# Screening crystals of space group P-1 by volume per atom

Among 14 crystals of space group P-1, we want one whose volume per atom is 31.28 Å³, within 0.80 Å³. The volume per atom is calculated for each candidate in turn, with PBE in VASP. We already have the mean atomic mass for all candidates, as shown in the table.

| candidate | mean atomic mass (u) |
|---|---|
| Ca8SbAsP2I4 | 67.93 |
| Mn2FeSi12 | 33.52 |
| MgMoH2O5 | 22.47 |
| Ba3Mn4Bi8 | 153.57 |
| V4AgBiO12 | 39.59 |
| Sc8AlGaN10 | 29.82 |
| TeSe3O12 | 34.78 |
| Sc2AlGaN4 | 30.33 |
| Ta4AgBiO12 | 68.48 |
| Nb4AgBiO12 | 48.91 |
| NbAl9W2 | 58.62 |
| HfTiTaNbO8 | 52.35 |
| NaLiCu2O4 | 27.63 |
| ZnAgP2HO7 | 29.02 |

Earlier work on crystals of space group P-1 gives a useful rule of thumb: higher mean atomic mass, mostly larger volume per atom. That is what steers the next pick.

Our first run is on NaLiCu2O4, which gives 11.03 Å³. Too low. Next is Ta4AgBiO12, whose mean atomic mass is higher at 68.48 u, and it gives 17.23 Å³. We fell short, so the next pick has a higher mean atomic mass. That is Ba3Mn4Bi8, with 153.57 u, giving 31.73 Å³. The search is done, since this crystal is the match. Total: three runs.